Search over pressure for the density of LiPN2 (I-42d)

Calculations with PBEsol in VASP were used to find the pressure at which the density of LiPN2 (I-42d) came to 3.133 g/cm³, to within 0.020 g/cm³. Runs were available for 0, 5, 10, 15 and 20 GPa, and only for these.

The run at 0 GPa came first and yielded 2.943 g/cm³. 5 GPa was run next and gave 3.043 g/cm³. It lay on the side indicated by physics, since pressure raises the density and the value so far had been too low. The straight line through the last two points crossed the target at about 9.5 GPa. At 10 GPa, the nearest setting, the result was 3.135 g/cm³. With this the target of 3.133 g/cm³ was met within the tolerance, and the search stopped.